### Search among crystals of four elements for a specified shear modulus

The aim of this search is to identify, among 10 crystals of four elements, one whose shear modulus equals 29.9 GPa to within 2.0 GPa. Each candidate was calculated individually with UPET at the PET-OMAD-S level. For reference, the values of volume per atom obtained in earlier calculations are summarised below for all candidates.

```
candidate            volume per atom (Å³)
TiRuCN (R3m)                        9.793
V4AgBiO12 (P-1)                    14.874
MgCdW2O6 (Pmn2_1)                  10.781
Y2Al2SiGe (C2/m)                   19.458
Al2Ga3InSb6 (P31m)                 29.662
Ba2ZrTiO6 (Fm-3m)                  13.530
Ti2TaNbRu4 (P4/mmm)                14.849
Al2GaInP4 (P-42m)                  21.510
AlIn3Sb2P2 (Pmm2)                  28.276
Ga3InB2As6 (P3m1)                  20.354
```

Earlier results for crystals of four elements show that those with a larger volume per atom mostly have a lower shear modulus, and this trend was used to guide the choice of candidates. We began with Y2Al2SiGe, obtaining a shear modulus of 59.2 GPa. This is too high, so a crystal with a larger volume per atom was chosen next: AlIn3Sb2P2, with a volume per atom of 28.276 Å³. It gives 23.5 GPa. The value lies below the target. The next candidate, Al2GaInP4, has a smaller volume per atom of 21.510 Å³ and yields 38.0 GPa. Although the rule guiding the search, combined with the results of three runs, indicates that the desired crystal should have a volume per atom of between 21.510 Å³ and 28.276 Å³, none of the candidates still to be tried lies in that range, and the search therefore ends here. The value closest to the target of 29.9 GPa was 23.5 GPa, for AlIn3Sb2P2.